For AlInAsP (Pm), the volume per atom depends on the strain along [010] under uniaxial stress. Runs with r2SCAN in VASP 6.6.1 find the strain along [010] under uniaxial stress that gives 24.350 Å³, within 0.030 Å³. Only the settings -1.5, 0, +1.5 and +3 % can be computed.

The first run, at 0 %, gives 24.177 Å³. The value so far is too low. Since stretching a crystal usually gives it more volume, the next setting is +3 %. It gives 24.509 Å³.

A linear estimate from the last two runs gives about +1.6 %. The run is made at +1.5 %, the nearest setting. Result: 24.348 Å³. This matches 24.350 Å³ within the tolerance. The search stops after three runs.